Pressure as a control on the band gap of ScTa2GaO8 (Imm2)

Using PBE in VASP, we searched for the pressure giving a band gap of 2.500 eV for ScTa2GaO8 (Imm2), to within 0.006 eV. The available runs covered 0, 2.5, 5, 7.5 and 10 GPa and no other settings.

The search began at 7.5 GPa, with a result of 2.474 eV.

Too low, with no direction known from one run: the next run was at 5 GPa and gave 2.447 eV.

A straight line through the last two runs reached the target at about 9.9 GPa. The nearest available setting was 10 GPa, which gave 2.500 eV.

It was within the tolerance, so the search stopped there.